# Worked example: a target band gap among crystals that contain zinc

Task: search 11 crystals that contain zinc for a band gap of 2.4 eV within 0.1 eV, running LDA in CP2K 2026.2 for one candidate at a time. Structures: relaxed with PBEsol before the calculations reported here. Known beforehand is the mean atomic mass of every candidate:

| candidate | structure | mean atomic mass (u) |
|---|---|---|
| ZnCu6Ge | P-6m2 | 64.91 |
| ZnCdO2 | P3m1 | 52.45 |
| MgZn2O3 | Cm | 33.84 |
| Mg7Zn | P-6m2 | 29.44 |
| Mg2Zn2SiGeO8 | Imm2 | 29.15 |
| Zn5TeSe2S2 | R3m | 67.66 |
| MgZn2O3 | P-3m1 | 33.84 |
| Mg2Zn3O5 | R3m | 32.47 |
| ZnBi | Pbca | 137.18 |
| ZnNiSb | half-Heusler | 81.94 |
| MgZn7Cd2Te10 | Pm | 99.14 |

Guide: in earlier results for crystals that contain zinc, the band gap is mostly smaller where the mean atomic mass is higher.

The first candidate is Mg7Zn, with a band gap of 0.0 eV. Too low, so the next pick has a lower mean atomic mass: Mg2Zn2SiGeO8, 29.15 u, giving 2.4 eV. This is the one looked for. It agrees with 2.4 eV within the tolerance.